The question here is which of 12 films with (101) faces has a minimum direct gap of 6.308 eV, within 0.200 eV. We calculate the minimum direct gap one candidate at a time, with r2SCAN in the unnamed plane-wave code.

Here is the mean nearest-neighbour distance for each candidate, as found in earlier calculations.

| candidate | crystal structure | film | mean nearest-neighbour distance (Å) |
|---|---|---|---|
| SrB2C2(101) | I4/mcm | 8.9 Å | 1.736 |
| LiCuS(101) | P4_2/mmc | 6.4 Å | 2.324 |
| SrAlGaS4(101) | P4/nbm | 9.2 Å | 2.313 |
| MgTaNbO6(101) | P-42_1m | 8.4 Å | 1.896 |
| CaWO4(101) | I4_1/a | 9.5 Å | 1.875 |
| BiVO4(101) | I4_1/a | 14.0 Å | 1.798 |
| SiO2(101) | P4_12_12 | 8.2 Å | 1.623 |
| HfGeO4(101) | I4_1/a | 4.4 Å | 1.791 |
| HfO2(101) | P4_2/nmc | 11.9 Å | 2.059 |
| Bi2TeO2(101) | I4/mmm | 3.8 Å | 2.303 |
| GeO2(101) | rutile | 4.8 Å | 1.733 |
| BeO(101) | P4_2/mnm | 11.6 Å | 1.572 |

The search draws on a trend seen in earlier results for films with (101) faces: a larger mean nearest-neighbour distance mostly comes with a smaller minimum direct gap.

First up is BiVO4(101). The calculation gives a minimum direct gap of 2.710 eV.

Too low, so we pick a candidate with a smaller mean nearest-neighbour distance. BeO(101) has 1.572 Å and gives 6.271 eV.

So BeO(101) is the crystal we were looking for, with a value of 6.271 eV, found in two runs.